### Finding the share of P replaced by As that gives Ga2InP3 (Cm) a chosen volume per atom

The task here is to find the share of P replaced by As at which the volume per atom of Ga2InP3 (Cm) comes to 23.8 Å³, within 0.1 Å³. We answer it by calculation with LDA in SIESTA. We are restricted to the settings 0, 16.7, 50, 83.3 and 100 %, since these are the only ones for which calculations can be run.

Starting at 0 %, we find 21.6 Å³.

Because the opening run used a setting at the end of the range and fell short, every remaining candidate lies on a single side of it. We take 50 % next and obtain 22.8 Å³.

The direction was right but the distance too small. The next run, at 83.3 %, gives 23.8 Å³.

This is close enough to the target, and no further run is needed.